# The pressure at which FePtSb (P-62m) attains a given maximum atomic spin moment

At what pressure does the maximum atomic spin moment of FePtSb (P-62m) come to 2.664 μB, within 0.008 μB? This is settled by calculations with vdW-DF in SIESTA 5.4.2. Structural relaxation had been carried out separately, with PBE. No settings other than 0, 2, 4 and 6 GPa were accessible to the calculations.

At 0 GPa, the first run yields 2.708 μB. The first run, at the extreme end of the available settings, gives a value above the target, so only the settings on one side remain. The next is 2 GPa, which gives 2.664 μB. This falls within the tolerance, which concludes the search.